Finding the biaxial strain in its plane that gives MoO3 (single layer) the wanted minimum direct gap

The question addressed here is at which biaxial strain in its plane the minimum direct gap of MoO3 (single layer) reaches 3.048 eV, within 0.010 eV, and calculations with Quantum ESPRESSO 7.5 at the PBE level are used to answer it. Because runs can be performed only at 0, +0.5, +1 and +2 %, the discussion that follows is confined to these settings.

The opening run is made at 0 % and returns 2.770 eV.
A value that is too low at the very end of the range leaves only the settings on one side to be tried, and the search accordingly moved to +0.5 %, where the result was 2.846 eV.
The last two results, joined by a straight line, point to a setting of about +1.83 %. The nearest one, +2 %, gives 3.048 eV.
This lies within the tolerance, and the search ended there.